### Setting the in-plane stress of Al2PN (P3m1) by biaxial strain in the (11-20) plane

Calculations with PET-OMAD-S in UPET were run to find the biaxial strain in the (11-20) plane that brings the in-plane stress of Al2PN (P3m1) to 4.2 GPa, within 0.4 GPa. Runs are restricted to -2, -1, +1 and +2 %, and no intermediate settings can be computed.

At −1 %, the first run gives −2.2 GPa. So far the value is too low. Since more stretching needs more tensile stress, the next setting lies on the side that corrects this, and +2 % gives 4.1 GPa. Since the result falls within the tolerance of the target, the search ends.